Which of the crystals that contain silicon meets the Debye temperature requirement

This memo describes a search among 14 crystals that contain silicon for a crystal whose Debye temperature is 311 K, within 10 K. Each candidate is calculated in turn with MACE-MPA-0 in MACE. The table below lists the volume per atom of every candidate, taken from earlier calculations.

| candidate | structure | volume per atom (Å³) |
|---|---|---|
| Sr6Si2SO | C2/m | 29.5 |
| Ca4AlGa3Si4H4 | P3m1 | 17.0 |
| TiSiSn2O8 | C2/m | 10.9 |
| Pd4SiGe | P-6 | 15.0 |
| Na2CdSiO4 | C222_1 | 14.8 |
| Ba2SiGeO6 | P2_1 | 17.3 |
| Zr2TiTa5Si4 | Cmm2 | 16.9 |
| ThHfSi2O8 | I-4m2 | 12.4 |
| Hf3Nb2SiN6 | P-3m1 | 11.0 |
| Nb2NiRuSi2 | R-3m | 16.0 |
| ZrCrSiN3 | P3m1 | 9.6 |
| ZrPtSi2 | Pmn2_1 | 15.7 |
| HfNiSi2 | P4/mmm | 14.1 |
| Rb8SiGeO8 | P1 | 21.5 |

For crystals that contain silicon, earlier results indicate that the Debye temperature is mostly lower where the volume per atom is larger. The choice of candidates follows this trend.

The first candidate is Na2CdSiO4, and its Debye temperature comes out at 347 K. The result is above the target. We therefore move to a crystal with a larger volume per atom, namely Nb2NiRuSi2 (16.0 Å³), which gives 323 K. A linear estimate puts the target at a volume per atom of about 16.6 Å³. Of the remaining crystals, Zr2TiTa5Si4 comes closest with 16.9 Å³, and its calculation gives 400 K. With Zr2TiTa5Si4, the value moved away from the target despite the rule of thumb, so the volume per atom is not the whole story. The search carries on from here. Since the value is too high, the next choice is Rb8SiGeO8, with a larger volume per atom of 21.5 Å³. The result is 161 K. From the last two results, a straight line reaches the target at a volume per atom of roughly 18.6 Å³. The remaining candidate closest to this is Ba2SiGeO6, at 17.3 Å³, and it gives 308 K. This is the crystal the search was looking for.